Searching among crystals of space group R3m for a target Young's modulus

Task: among 10 crystals of space group R3m, find one with a Young's modulus of 155.51 GPa to within 5.00 GPa. Candidates are calculated one after another with PET-OMAD-S in UPET.

The table below gives the volume per atom of each candidate, taken from earlier calculations.

| candidate | volume per atom (Å³) |
|---|---|
| Ga4InAs2P3 | 22.18 |
| TaNb2WP4 | 15.88 |
| Al2CuAg | 14.96 |
| Ga2In3N5 | 13.86 |
| Li4HgRh2Si | 13.41 |
| MgCdTe2 | 33.78 |
| Ti2Mo2CN3 | 9.70 |
| Ga8Bi2SbP5 | 23.61 |
| Li3NbTe3S | 31.73 |
| Ga4InSb3As2 | 27.32 |

For crystals of space group R3m, past results show volume per atom and Young's modulus mostly moving in opposite directions: a larger volume per atom, a lower Young's modulus. That steers the search.

The first run is Ga4InAs2P3, giving 93.18 GPa. That falls short. Trying a smaller volume per atom with TaNb2WP4 (15.88 Å³) gives 152.34 GPa. This one fits 155.51 GPa within the tolerance, so the search ends here after two runs.